## Finding the share of In replaced by Al that gives GaIn3AsP3 (Cm) the wanted lattice parameter a

The aim of this search is the share of In replaced by Al that brings the lattice parameter a of GaIn3AsP3 (Cm) to 13.04 Å within 0.04 Å. All runs use PBE in VASP 6.6.1. My runs are restricted to 0, 33.3, 66.7 and 100 %.

At 66.7 % I get 13.30 Å.

That is too high, but from one run I cannot yet say which way the setting should change. A second run at 33.3 % gives 13.53 Å.

Since the result moved away from the target, I reversed direction to 100 %. There the value is 13.04 Å.

With that, the target of 13.04 Å is met within the tolerance, after three runs in total.